### Matching a set density within a group of crystals that contain titanium

A density of 8.4 g/cm³, within 0.2 g/cm³, is sought among 13 crystals that contain titanium. Candidates are calculated one after another with LDA in the unnamed code. Each candidate's mean atomic mass is known beforehand, as listed below.

\begin{tabular}{lrr}
\hline
candidate & structure & mean atomic mass (u) \\
\hline
TiTaNbVO8 & Cm & 42 \\
TiS & NiAs type & 40 \\
TiClO & Pmmn & 33 \\
BaTiO3 & P4mm & 47 \\
YTiO3 & R3c & 37 \\
TiSnS4 & I-4 & 49 \\
TiFe2Sn & Heusler & 70 \\
SrCaTiSnO6 & Pmm2 & 39 \\
TiNbN2 & I4\_1/amd & 42 \\
Sr2TiMoO6 & I4/m & 42 \\
TiZnO3 & R-3 & 32 \\
La2TiVO6 & Fm-3m & 47 \\
Ti2Ag & I4/mmm & 68 \\
\hline
\end{tabular}

For crystals that contain titanium, earlier results link a higher mean atomic mass with a higher density in most cases. The choice of the next candidate followed this rule. The first candidate is TiTaNbVO8. Its density is 5.6 g/cm³. This is too low. A crystal with a higher mean atomic mass is next. This is TiFe2Sn, with a mean atomic mass of 70 u. It gives 9.0 g/cm³. A straight line through the two latest results points to a mean atomic mass near 65 u. Ti2Ag has a mean atomic mass of 68 u, the closest among those left. The result is 7.0 g/cm³. Of the values computed in three runs, the one for TiFe2Sn (9.0 g/cm³) came closest. By those results and the search rule, the wanted crystal should have a mean atomic mass between 68 u and 70 u. No untried candidate falls there, so the search ends without a result.